Which of 16 crystals of space group P-3m1 has an effective hole mass of 0.94 mₑ, within 0.06 mₑ? Effective hole mass is calculated one candidate at a time with PBE+D3(BJ) in CP2K. The band gap of each candidate is known from earlier calculations.

| candidate | band gap (eV) |
|---|---|
| Cs5RbBr6 | 4.428 |
| Ca6SeSO4 | 1.190 |
| CaH2O2 | 4.247 |
| Bi2O3 | 0.952 |
| CdH2O2 | 1.632 |
| Ca2Sb2Te5 | 0.415 |
| Mg3As2 | 0.883 |
| As2O3 | 0.776 |
| Cs5RbF6 | 5.402 |
| BaLi2S2 | 2.806 |
| RbAgI2 | 2.102 |
| Ca2PF | 0.437 |
| BaNa2S2 | 2.906 |
| BaAg2S2 | 0.845 |
| Ga2TeSe | 0.458 |
| Cs5RbI6 | 3.905 |

Among crystals of space group P-3m1, a larger band gap has mostly gone with a larger effective hole mass in earlier results. The choice follows this.

Start with BaAg2S2. Its effective hole mass is 0.34 mₑ. The value lies below the target, and a candidate with a larger band gap is taken: RbAgI2 (2.102 eV), which gives 0.84 mₑ. The last two results, joined by a straight line, reach the target at a band gap of approximately 2.353 eV. The next candidate is therefore BaLi2S2 (2.806 eV), giving 0.63 mₑ. The result for BaLi2S2 goes the wrong way. Band gap does not decide everything. Search goes on. A result below the target was obtained, so Cs5RbI6 was selected, having a larger band gap of 3.905 eV. The calculation gave 1.30 mₑ. By a straight line through the last two points, the target lies near 3.314 eV in band gap. BaNa2S2 (2.906 eV) is nearest and gives 0.90 mₑ. That meets the target. The search ends with this crystal after five runs.